Using PET-MAD-S 1.6 in UPET 0.3.1, we look for the biaxial strain in its plane that brings the film height of LaTe3 (single layer) to 9.67 Å, allowing a tolerance of 0.01 Å. Calculations are available only at the following settings: -1, -0.5, 0, +0.5 and +1 %.

A first calculation at −1 % gives a value of 9.71 Å.

A value that is too high at the very end of the range leaves only one direction open. The search accordingly moves to 0 %, where the result is 9.64 Å.

A straight line through the last two runs reaches the target at about −0.43 %. The nearest available setting is −0.5 %, which gives 9.67 Å.

This meets the target: at −0.5 %, the value is 9.67 Å, close enough to 9.67 Å. The search took three runs.